Looking for the right elastic constant C11 among crystals that contain indium

The search is for one of 12 crystals that contain indium with an elastic constant C11 of 43 GPa, give or take 10 GPa. Each candidate is calculated in turn with PET-MAD-S 1.6 in UPET 0.3.1. From previous calculations, the candidates have these values of mean nearest-neighbour distance:

```json
[
  {"candidate": "InAg4Ge", "structure": "P-6m2", "mean nearest-neighbour distance (Å)": 2.78},
  {"candidate": "YInN2", "structure": "P4/mmm", "mean nearest-neighbour distance (Å)": 2.39},
  {"candidate": "NaIn3", "structure": "Cu3Au type", "mean nearest-neighbour distance (Å)": 3.29},
  {"candidate": "Sc3AlInN5", "structure": "R3m", "mean nearest-neighbour distance (Å)": 2.20},
  {"candidate": "YAl2InN4", "structure": "P3m1", "mean nearest-neighbour distance (Å)": 1.96},
  {"candidate": "GaInSb2", "structure": "R-3m", "mean nearest-neighbour distance (Å)": 2.92},
  {"candidate": "AgInTe2", "structure": "I-42d", "mean nearest-neighbour distance (Å)": 2.80},
  {"candidate": "InCuSn", "structure": "R-3m", "mean nearest-neighbour distance (Å)": 2.74},
  {"candidate": "InAuSe2", "structure": "P3m1", "mean nearest-neighbour distance (Å)": 2.57},
  {"candidate": "GaInS3", "structure": "R32", "mean nearest-neighbour distance (Å)": 2.48},
  {"candidate": "Mg4Al3In", "structure": "R-3m", "mean nearest-neighbour distance (Å)": 3.00},
  {"candidate": "YAl3In2N6", "structure": "P3m1", "mean nearest-neighbour distance (Å)": 2.17}
]
```

Previous results give us a rule of thumb for crystals that contain indium. When their mean nearest-neighbour distance is larger, their elastic constant C11 is mostly lower, and this guides the choice.

1. Our first calculation, for YAl2InN4, gives 242 GPa.
2. The result is above the target, so we turn to a crystal with a larger mean nearest-neighbour distance, namely GaInS3 (2.48 Å), which gives 138 GPa.
3. The value lies above the target. A crystal with a larger mean nearest-neighbour distance should help, so InCuSn (2.74 Å) is next, giving 89 GPa.
4. The last two results, joined by a straight line, reach the target at a mean nearest-neighbour distance of about 2.98 Å. Among the remaining crystals, Mg4Al3In is nearest with 3.00 Å, giving 82 GPa.
5. That is too high, so the next pick has a larger mean nearest-neighbour distance: NaIn3, at 3.29 Å. It gives 48 GPa.

So this is the crystal we set out to find, and it took five runs to get there.